We sought the strain along [11-20] under uniaxial stress at which the volume per atom of BN (P6_3/mmc) reaches 8.79 Å³, within 0.01 Å³, using rev-vdW-DF2 calculations in VASP 6.6.1. The accessible settings are restricted to -3, -2, -1 and 0 %.

At 0 %, the first calculation gave 8.93 Å³. So far the result is too high. It is known that stretching a crystal usually gives it more volume. The search therefore moves to -2 %. There the value is 8.78 Å³. This run, at -2 %, gave 8.78 Å³ and met the target. In total, the search took two runs.